We seek, among 16 crystals that contain magnesium, a crystal whose formation energy is −2.12 eV/atom, to within 0.10 eV/atom. Candidates are calculated one after another with PBE in SIESTA. Earlier calculations give the volume per atom of every candidate. These values are collected in the following table.

```
candidate        structure  volume per atom (Å³)
CaLi2MgP2O8            P-3                 10.79
MgCdHg2Te4              Pm                 36.29
Mg2Pb         antifluorite                 27.91
MgCu3SeS3               Pm                 20.29
MgGaInO4               R3m                 12.30
MgZn2CdO4           I4/mmm                 11.04
MgTiCdSnO6              R3                 12.18
Mg2Cu2SeS3            P3m1                 21.74
MgHf2ZnO6               R3                 11.82
Mg2SiO4             spinel                  9.77
Mg2Zn2SiSnO8          Imm2                 11.02
Mg4TeSe3             P-43m                 29.29
MgZnGeO3              P3m1                 13.84
MgZn2             P6_3/mmc                 16.14
Mg4Te2SeS              R3m                 29.75
Mg2TiGeS6               R3                 19.95
```

Earlier work on crystals that contain magnesium shows a common tendency. Those with the larger volume per atom mostly also have the higher formation energy. The next candidate is chosen with this in mind.

A first calculation for MgCu3SeS3 gives a formation energy of −0.36 eV/atom. The next candidate, Mg2SiO4, has a smaller volume per atom of 9.77 Å³, since the last result was too high. It gives −2.80 eV/atom. The straight line through the previous two results points to a volume per atom of about 12.70 Å³. The nearest candidate left is MgGaInO4, whose volume per atom is 12.30 Å³. The result is −2.00 eV/atom. A straight line through the last two results puts the target at a volume per atom of about 11.92 Å³. Among the remaining candidates, MgHf2ZnO6 comes nearest with 11.82 Å³, and it gives −3.04 eV/atom. Since the value is too low, the next candidate should have a larger volume per atom. For MgTiCdSnO6 (12.18 Å³), the result is −2.14 eV/atom. The result falls within the tolerance around the target. This crystal is therefore the one looked for, found after five runs.